We searched for the pressure that gave SiGeP2 (P3m1) a band gap of 1.29 eV, within 0.02 eV. The calculations used GLLB-SC in GPAW. We did not relax the structures here. That had been done earlier with rVV10. The available settings were 0, 0.5, 1 and 2 GPa. No others could be used.

The search began at 0.5 GPa, which gave 1.58 eV.

This was too high. With one run only, the direction was unknown. A run at 2 GPa gave 1.29 eV. This lay within the tolerance of the target, so we stopped.